Among 14 crystals that contain mercury, which one reaches a formation energy of -1.179 eV/atom within 0.050 eV/atom? The formation energy is calculated for a single candidate at a time, using PBEsol in Quantum ESPRESSO. The following table summarises what earlier calculations tell us about the mean nearest-neighbour distance of each candidate.

| candidate | structure | mean nearest-neighbour distance (Å) |
|---|---|---|
| HgPb5Se2S4 | P-6m2 | 2.8174 |
| Cd3HgTe2SeS | P3m1 | 2.6478 |
| Hg4As | R-3m | 3.0522 |
| Zn2HgS3 | P3m1 | 2.3478 |
| MgHgO2 | R3m | 2.0260 |
| CdHgAsBr | R3m | 2.6343 |
| Hg5Te4Se | I4/mmm | 2.9057 |
| Ga5Hg | P-6m2 | 2.9266 |
| AuHgPbSb2 | Cm | 2.7817 |
| Hg2Pt | P4/mmm | 2.7758 |
| NiHgF3 | cubic perovskite | 2.1662 |
| MgBeHgS3 | P3m1 | 2.2915 |
| Cd2HgTe3 | P3m1 | 2.8180 |
| Zn5Hg2Te6S | R3m | 2.6046 |

Within crystals that contain mercury, earlier results show the mean nearest-neighbour distances and formation energies mostly rising together, with a larger mean nearest-neighbour distance usually meaning a higher formation energy. This is what guides our choice.

Starting with MgHgO2, we get -1.399 eV/atom. That is too low, so next comes a crystal with a larger mean nearest-neighbour distance: NiHgF3, whose mean nearest-neighbour distance is 2.1662 Å. It gives -1.204 eV/atom. This is the crystal we were looking for, and the search ends here.